## Search over strain along [11-20] under uniaxial stress for the volume per atom of SiC (P3m1)

At which strain along [11-20] under uniaxial stress does SiC (P3m1) have a volume per atom of 10.387 Å³? Tolerance 0.010 Å³. Runs use PET-MAD-S 1.6 in UPET. We can compute at -1.6, -0.8, 0, +0.8 and +1.6 % and at no other settings.

At 0 % the value is 10.351 Å³. +1.6 % is next, because stretching a crystal usually gives it more volume and the value so far is too low. It gives 10.464 Å³. From a straight line through the last two results: about +0.51 %. Nearest setting, +0.8 %, gives 10.408 Å³. None of the settings gives a result within the tolerance. The target, 10.387 Å³, lies between the results of the neighbours 0 % and +0.8 %. +0.8 % is nearest, with 10.408 Å³. A straight line between them gives about +0.51 % at the target.